## Ge3Sn (P-4m2): setting the mean nearest-neighbour distance by adjusting the biaxial strain in the (100) plane

The aim was a mean nearest-neighbour distance of 2.577 Å for Ge3Sn (P-4m2), within 0.002 Å, by adjusting the biaxial strain in the (100) plane. All runs were PBE calculations in the unnamed code. I should mention that I'm limited to -1, 0, +1 and +2 %, and runs at any other setting aren't possible.

Starting at +2 %, I obtained 2.588 Å. Because stretching a crystal usually moves its atoms apart, a value that is too high tells you which side of the range to search. I therefore went to 0 % and got 2.567 Å. A linear estimate from the last two points puts the target at roughly +1.0 %, so the next run was at +1 %, the closest available setting, giving 2.577 Å. That falls within the tolerance, so no further runs were needed.